**Finding a chosen shear modulus in one of the crystals that contain arsenic**

Search over 9 crystals that contain arsenic. Target shear modulus: 38.3 GPa within 1.0 GPa. Each candidate is a separate MACE-MPA-0 calculation in MACE. The following table gives the volume per atom of each candidate. All values come from earlier calculations.

| candidate | structure | volume per atom (Å³) |
|---|---|---|
| K2Ca2SbAs | P4mm | 35.540 |
| Al5As4P | I-4 | 22.807 |
| Sr2Au2AsP | P-6m2 | 24.369 |
| GeAs3 | Im-3m | 20.191 |
| Sc2Al2As3N | I4/mmm | 18.027 |
| KSr2AsCl2 | P-6m2 | 32.221 |
| Al3In2As3P2 | Cm | 24.436 |
| Al4In3As6P | Cm | 25.381 |
| AlGa2SbAs2 | Imm2 | 25.544 |

Known trend for crystals that contain arsenic: as volume per atom rises, shear modulus mostly falls. The choice of candidates follows this. First: K2Ca2SbAs. Result: 12.4 GPa. Too low. So the next pick has a smaller volume per atom. Al3In2As3P2, with 24.436 Å³, gives 31.9 GPa. Drawing a straight line through the last two results gives a volume per atom of about 20.792 Å³. GeAs3, at 20.191 Å³, is the nearest candidate left. Its result is 44.3 GPa. Linear estimate from the last two results: volume per atom of about 22.245 Å³. Nearest remaining candidate: Al5As4P, 22.807 Å³. Result: 37.6 GPa. This is the crystal the search was for. The search ends.